## Finding the share of S replaced by Se at which PbS (rock salt) reaches a set Young's modulus

The task is to find the share of S replaced by Se at which PbS (rock salt) has a Young's modulus of 65.2 GPa, within 0.5 GPa. The runs use PET-OMAD-S in UPET. Results can be obtained for 0, 25, 50, 75 and 100 %, and for no other settings.

To begin, 25 % is tried, giving 64.0 GPa. The result lies below the target. To find the direction, a second run is made at 75 %: 58.7 GPa.

Wrong direction: the value moved away from the target, so 0 % is tried on the other side and gives 65.4 GPa. This is within the tolerance, so the search ends here.